# Screening crystals that contain titanium for a target formation energy

Among 11 crystals that contain titanium, the one with a formation energy of −3.3235 eV/atom, within 0.1000 eV/atom, was sought by calculating one candidate after another with vdW-DF-C09 in SIESTA.

Previous calculations supply the mean nearest-neighbour distance for all candidates, listed in the table that follows.

| candidate | structure | mean nearest-neighbour distance (Å) |
|---|---|---|
| LaTi2SbO6 | Cm | 2.041 |
| NaTi2BiO6 | P4/mmm | 2.082 |
| LaScTi2O6 | Cm | 2.012 |
| TiAlNi6 | Pmm2 | 2.477 |
| Ti2Ni | antifluorite | 2.497 |
| Sr2ZrTiO6 | P4mm | 2.095 |
| TiAlRu6 | Pmm2 | 2.605 |
| ZrTiPb2O6 | P4mm | 2.092 |
| TiO2 | Pa-3 | 1.982 |
| MgTiSe3 | P4mm | 2.467 |
| TiWTe2Se2 | P-6m2 | 2.663 |

Since earlier results for crystals that contain titanium mostly pair a larger mean nearest-neighbour distance with a higher formation energy, candidates were chosen with this in mind.

The first calculation, for TiAlRu6, gives a formation energy of −0.1769 eV/atom. Since the result lies above the target, the next candidate has a smaller mean nearest-neighbour distance. It is LaTi2SbO6, at 2.041 Å, and it gives −2.9316 eV/atom. Being too high, the result leads to TiO2, a candidate with a smaller mean nearest-neighbour distance of 1.982 Å. Its calculation gives −3.2985 eV/atom. That matches −3.3235 eV/atom within the tolerance, so this crystal is the one being looked for.